The biaxial strain in the (111) plane at which the volume per atom of YN (rock salt) reaches 14.340 Å³, within 0.020 Å³, is sought by calculations with r2SCAN in the unnamed plane-wave code. Calculations are available for -1.5, -1, -0.5 and 0 % only.

At 0 %, the first run yields 14.668 Å³.
It is known that stretching a crystal usually gives it more volume. As the current value is too high, -0.5 % is run next and gives 14.556 Å³.
From the last two runs, a straight line suggests about -1.46 %. The closest setting available is -1.5 %, which yields 14.334 Å³.
This is within the tolerance, and the search is ended.